Calculations with EAM in LAMMPS were used to find the biaxial strain in the (0001) plane at which the volume per atom of FeCoNi2 (R-3m) is 11.034 Å³, within 0.010 Å³. There are no runs outside -1.5, -1, -0.5 and 0 %, so intermediate settings cannot be checked.

A first run at 0 % yields 11.116 Å³. Current result: too high. Stretching a crystal usually gives it more volume, so the correction points one way, and -1 % is the next run. It gives 10.956 Å³. From a linear estimate the target lies at about -0.51 %, so next is -0.5 %, the closest available. It gives 11.036 Å³. The target was 11.034 Å³, and this result is within the tolerance, which ends the search.